For CoNi3Si4 (R3), we look for the biaxial strain in the (0001) plane giving an in-plane stress of −10.61 GPa, accepting results within 0.90 GPa. The calculations use PBE in VASP 6.6.1. Only the settings -3, -1.5, +1.5 and +3 % are available for runs in this workflow.

At +3 %, the initial run yields 7.79 GPa. Because more stretching needs more tensile stress and the current value is too high, the workflow selects −1.5 % as the next setting. It returns −4.88 GPa. A linear estimate from the last two results puts the target at roughly −3.5 %, so the next run is at −3 %. It gives −10.40 GPa. As this falls within the tolerance, the search is complete after three runs.